The runs below search 11 crystals of three elements for one whose density is 7.5 g/cm³, allowing 0.1 g/cm³ either way. Each run covers one candidate and uses PBE+D3(BJ) in Quantum ESPRESSO 7.5. For every candidate, the mean atomic mass is already known. It is given in the following table.

\begin{tabular}{lrr}
\hline
candidate & structure & mean atomic mass (u) \\
\hline
AlInAs2 & P-4m2 & 72.9 \\
ZnSiN2 & R3m & 30.4 \\
GaInSe2 & Cm & 85.6 \\
SnSbCl & P3m1 & 92.0 \\
GePbP2 & R3m & 85.4 \\
B2PN & Cm & 16.7 \\
GaAlN2 & Pmn2\_1 & 31.2 \\
In4Se3S & P-6m2 & 91.0 \\
Ga2TeSe2 & R-3m & 85.0 \\
RbClO3 & R3m & 33.8 \\
ZnBi2Se4 & R-3m & 114.2 \\
\hline
\end{tabular}

Among crystals of three elements, earlier results suggest that a higher mean atomic mass mostly goes with a higher density. The search uses this to choose the next candidate.

1. First, AlInAs2 is calculated. Its density is 4.8 g/cm³.
2. The last result is too low, so a crystal with a higher mean atomic mass is next: SnSbCl, whose mean atomic mass is 92.0 u. It gives 5.1 g/cm³.
3. Too low, so the next choice is ZnBi2Se4, whose mean atomic mass is higher (114.2 u). The result is 7.5 g/cm³.

This crystal meets the target of 7.5 g/cm³, which ends the search.